The density of PtIrSiGe (Pm) is to be brought to 12.84 g/cm³, within 0.01 g/cm³, by choosing the biaxial strain in the (010) plane. PBE calculations in VASP are used. Runs can be made at -1, -0.5, 0, +0.5 and +1 % only.

The first run, at 0 %, gives 12.96 g/cm³.

The last result was too high. In general, stretching a crystal usually lowers its density. This led to +1 % as the next setting, with a result of 12.84 g/cm³. This is within the tolerance, and the search ended.